**A density to order: choosing from crystals of space group P2/m**

The task: find among 8 crystals of space group P2/m one whose density is 10.90 g/cm³, within 0.20 g/cm³. I worked through the candidates one at a time with PET-OMat-S in UPET 0.3.1.

Here is the mean atomic mass of each candidate, known in advance:

```
candidate	mean atomic mass (u)
BaCaCd4Sb4	111.41
Al2CoNi	42.90
Ti4Si3Ge	43.54
Mg5Al	24.75
Hf4Si3Ge	108.86
TiNbCu2	66.97
Nb2NiPt	109.90
Zr4Si3Ge	65.22
```

Earlier results for crystals of space group P2/m show that those with a higher mean atomic mass mostly have a higher density, and I used this to guide my choice.

I started with TiNbCu2, which gives 7.57 g/cm³.

The value is too low, so the next candidate has a higher mean atomic mass: Nb2NiPt, at 109.90 u, giving 11.72 g/cm³.

A straight line through the last two results puts the target at a mean atomic mass of about 101.42 u. Of the remaining candidates, Hf4Si3Ge comes nearest (108.86 u), and it gives 9.98 g/cm³.

The window I ended up with runs from 108.86 u to 109.90 u. That is where the mean atomic mass of the crystal I wanted ought to fall, given the rule I followed and the numbers from three runs. But none of the candidates I had yet to try has a mean atomic mass inside it. The closest was Nb2NiPt, at 11.72 g/cm³.